Biaxial strain in the (010) plane as a means to set the mean nearest-neighbour distance of TiVO4 (Pc)

Using VASP with PBEsol, we search for the biaxial strain in the (010) plane that brings the mean nearest-neighbour distance of TiVO4 (Pc) to 1.888 Å within 0.002 Å. Calculations are available only at -3, -1.5, 0, +1.5 and +3 %.

At 0 %, the result is 1.854 Å. Since the result is too low and a single run fixes no direction, +1.5 % is tried next and gives 1.847 Å.

The step went the wrong way, so −1.5 %, on the other side, follows. It gives 1.870 Å. From a straight line through the last two points, the target lies near −3.8 %. The run at −3 %, closest to it, yields 1.889 Å. This meets the target of 1.888 Å within tolerance, ending the search after four runs.